## Candidates for a given mean nearest-neighbour distance from crystals of two elements

The goal is to find, among 15 crystals of two elements, a crystal with a mean nearest-neighbour distance of 2.7128 Å. A deviation of 0.0300 Å is accepted. The mean nearest-neighbour distance of each candidate is computed separately with r2SCAN in GPAW. For every candidate, the mean atomic mass is known in advance. It is listed below.

```
candidate   structure  mean atomic mass (u)
RhRu3      Cu3Au type                101.53
YTl3       Cu3Au type                175.51
Nb3Ga      Cu3Au type                 87.11
CuPt             P3m1                129.31
WSi2         fluorite                 80.00
Ag2Te            Cmcm                114.45
GeTe2          rutile                109.28
ZnGa2        fluorite                 68.28
PtBi        NiAs type                202.03
CdTe        NiAs type                120.00
PtIr             R-3m                193.65
InPb        CsCl type                161.01
InTe        rock salt                121.21
PdGe             Pnma                 89.53
PtRh             R-3m                149.00
```

The choice of candidates follows a trend seen in earlier results for crystals of two elements. In these, a higher mean atomic mass usually comes with a larger mean nearest-neighbour distance.

First, CdTe is calculated. The result is 3.0474 Å. The result exceeds the target. So we choose ZnGa2, whose mean atomic mass is lower at 68.28 u. Its result is 2.5963 Å. From a linear estimate through the last two points, the target lies at a mean atomic mass of about 81.64 u. WSi2, at 80.00 u, comes closest and returns 2.5395 Å. Contrary to expectation, WSi2 moved the result away from the target. The mean atomic mass is only a rough guide. Since the result lies below the target, we turn to a crystal with a higher mean atomic mass, namely RhRu3 (101.53 u), which yields 2.6836 Å. This crystal fulfils the target of 2.7128 Å. The search is complete.